Matching the Fermi velocity of Al2CuRh (P4/mmm) to a target by changing the biaxial strain in the (001) plane

The aim is to find the biaxial strain in the (001) plane at which Al2CuRh (P4/mmm) has a Fermi velocity of 7.40 ×10⁵ m/s, to within 0.02 ×10⁵ m/s. Calculations use PBEsol in VASP. Only the settings -2, -1, 0, +1 and +2 % can be used.

The search begins at +1 %, which gives 6.74 ×10⁵ m/s. The result falls short of the target. With one point the direction is unknown, so we try −1 %, which gives 7.41 ×10⁵ m/s.

The result meets the target of 7.40 ×10⁵ m/s within the tolerance. The search ends after two runs. The exact target of 7.40 ×10⁵ m/s lies at about −0.97 %, by interpolation between runs.